## Finding a target minimum direct gap in crystals of space group I-4m2

The task is to find, among 11 crystals of space group I-4m2, a crystal with a minimum direct gap of 3.1 eV, give or take 0.1 eV. We compute the candidates one by one with rSCAN in VASP 6.6.1. Geometries were taken from an earlier relaxation with PBE. The table lists the known mean atomic mass of every candidate.

```
candidate	mean atomic mass (u)
HfTiO4	48.4
MgHg2Te2Se	126.6
RbAlH4	19.4
Al3Ga2As5	59.5
HfSi2PbO8	47.5
LaTi2TaO8	45.3
Na5SrCaP3	33.6
AlGa4As5	68.0
AlGa4P5	46.1
GeO2	34.9
Al3SbAs2	58.8
```

In crystals of space group I-4m2, a smaller minimum direct gap mostly goes with a higher mean atomic mass, according to earlier results. This guides the search.

The search begins with Al3SbAs2. The result is 1.5 eV. Since the result is too low, the next candidate has a lower mean atomic mass: RbAlH4, at 19.4 u, giving 4.8 eV. A line through the last two points suggests a mean atomic mass of roughly 39.7 u. Among those left, GeO2 is closest at 34.9 u and gives 3.9 eV. The linear estimate is a mean atomic mass of about 48.7 u. The closest remaining candidate is HfTiO4, at 48.4 u, which gives 2.8 eV. A straight line through the last two results puts the target at a mean atomic mass of about 44.7 u. Of the remaining crystals, LaTi2TaO8 comes nearest (45.3 u). It gives 3.0 eV. The result meets the target of 3.1 eV, so this is our crystal.